Determination of the biaxial strain in the (100) plane at which Ba2HfTiO6 (Amm2) attains a target band gap

The question addressed was at which biaxial strain in the (100) plane the band gap of Ba2HfTiO6 (Amm2) attains 2.604 eV, within 0.009 eV. It was answered by PBEsol calculations performed with Quantum ESPRESSO. The accessible settings are restricted to -1.5, -1, -0.5 and 0 %, and no runs are possible at any other value.

The search was started at 0 %. The result was 2.780 eV. A value above the target was obtained in the first run, which used a setting at one end of the range. The search is therefore continued on the one remaining side, with −1 %. The result is 2.666 eV.

The last two results, joined by a straight line, place the target at about −1.54 %. At −1.5 %, the nearest setting available, 2.604 eV was obtained. The tolerance is met, and the search is concluded with three runs in total.